# Finding the biaxial strain in the (110) plane that gives Si3N4 (Fd-3m) a chosen mean nearest-neighbour distance

Using PBEsol in VASP 6.6.1, we look for the biaxial strain in the (110) plane that brings the mean nearest-neighbour distance of Si3N4 (Fd-3m) to 1.795 Å, within 0.002 Å. Calculations are available at -1.6, -0.8, 0, +0.8 and +1.6 % and at no other settings.

We start at 0 %. This gives 1.807 Å. We know that stretching a crystal usually moves its atoms apart. With the current value too high, this points to -1.6 % as the next setting, which gives 1.786 Å. Following a straight line through the last two points, the target should lie near -0.91 %. So the next run is at -0.8 %, the closest setting, and gives 1.796 Å. This is within the tolerance, so the search ends after three runs.